The question here is which of 14 crystals that contain lithium has an elastic constant C12 of 340.8 GPa, within 5.0 GPa. I calculated the elastic constant C12 for one candidate at a time with MACE-MPA-0+D3(BJ) in MACE 0.3.16. Earlier calculations provide the following values of the formation energy for the candidates.

\begin{tabular}{lrr}
\hline
candidate & structure & formation energy (eV/atom) \\
\hline
Li4GaIn3Se8 & R3m & -0.827 \\
Li8SnO6 & P6\_3cm & -2.031 \\
LiBrO3 & R3m & -0.792 \\
Li2HgSiTe4 & I-42m & -0.396 \\
KLiO2 & P6\_3/mmc & -1.138 \\
Li2HfTeO6 & R3 & -2.398 \\
LiInS2 & R-3m & -1.037 \\
LiYO2 & I4\_1/amd & -3.124 \\
LiGaSe2 & I-42d & -0.938 \\
Li2MgO2 & P-3m1 & -2.388 \\
LiTaNbAgO6 & R3 & -2.408 \\
Li4I3Cl & P3m1 & -1.552 \\
Li2TiTeO6 & R3 & -2.228 \\
NaLiTa2O6 & Fm-3m & -2.794 \\
\hline
\end{tabular}

Earlier results show a tendency among crystals that contain lithium: a higher formation energy mostly goes with a lower elastic constant C12. This served as a guide for the choice.

1. I began with KLiO2, which gave 150.1 GPa.
2. This is too low, so I turned to a crystal with a lower formation energy: LiYO2, whose formation energy is -3.124 eV/atom. It gave 339.7 GPa.

Its value matches the target of 340.8 GPa within the tolerance, so this is the crystal I was looking for.